The task is to find a crystal with an ionisation energy of 6.109 eV, within 0.040 eV. There are 11 sheets that contain zirconium to choose from. We calculate them one by one with optB88-vdW in CP2K 2026.2. Below is the band gap of each candidate, as found in earlier calculations.

| candidate | form | band gap (eV) |
|---|---|---|
| ZrHfSnSeS5 | single layer | 0.764 |
| ZrNCl | single layer | 1.915 |
| ZrHfSnS6 | single layer | 1.048 |
| ZrHf4TiS12 | single layer | 0.899 |
| ZrHfS4 | 3 layers | 1.092 |
| ZrHfSe2S2 | single layer | 0.760 |
| ZrHfSnSe6 | single layer | 0.409 |
| ZrIN | single layer | 0.757 |
| ZrSnS4 | single layer | 0.184 |
| ZrSnSe2S2 | single layer | 0.000 |
| ZrSe2 | single layer | 0.520 |

Among sheets that contain zirconium, a larger band gap mostly goes with a higher ionisation energy. Earlier results show this. It guides our choice.

1. The first candidate is ZrSnS4. Its ionisation energy comes out as 6.796 eV.
2. The value is above the target. Next comes ZrSnSe2S2, whose band gap is smaller at 0.000 eV. The result is 6.114 eV.

With this crystal the search is complete.